**Finding the number of layers at which ZrS2 (CdI2 type) reaches a target ionisation energy**

Calculations with PBE+D3(BJ) in VASP 6.6.1 were used to determine the number of layers at which ZrS2 (CdI2 type) attains an ionisation energy of 6.366 eV, within 0.003 eV. Within this study, runs can be made at 1, 2, 3 and 5 layers and at no other setting.

Our initial setting of 5 layers gives 6.247 eV. 3 layers was tried next, because the first run, made at the end of the range of settings, gave a value that was too low and left candidates on one side only. It gave 6.358 eV. Moving further in the same direction, to 2 layers, yields 6.366 eV. The result agrees with the target of 6.366 eV within the tolerance, so the search stopped here.